**A crystal of required minimum direct gap, sought among crystals of four elements**

The task is to find, among 9 crystals of four elements, one with a minimum direct gap of 3.78 eV to within 0.20 eV. Candidates are calculated one by one with PBEsol+D3(BJ) in GPAW 26.7.0. All structures used here had first been relaxed with LDA. The candidates and their known mean atomic masses are listed here.

| candidate | structure | mean atomic mass (u) |
|---|---|---|
| CaMgSi2O6 | C2/c | 21.65 |
| Al2InSb2As | I-4m2 | 81.20 |
| GaInCu2O4 | P2/m | 46.95 |
| CaCdSi2O6 | C2/c | 30.47 |
| Ga4Sb2AsP | I-4 | 78.54 |
| Ga4Sb2PN | I-4 | 70.92 |
| Mg2SiGeN4 | Pc | 25.67 |
| Cd6TeSe2S3 | Cm | 88.02 |
| CaZnSi2O6 | C2/c | 25.76 |

In earlier results for crystals of four elements, those with a higher mean atomic mass have mostly shown a smaller minimum direct gap. The search makes use of this.

The first candidate is GaInCu2O4, with a minimum direct gap of 0.75 eV.

The value lies below the target, so CaMgSi2O6, whose mean atomic mass of 21.65 u is lower, is calculated next, giving 5.32 eV.

A linear estimate from the last two results places the target near a mean atomic mass of 30.18 u. The closest remaining candidate is CaCdSi2O6, at 30.47 u, which yields 3.93 eV.

This crystal meets the target within the tolerance and is the one sought, found after three runs.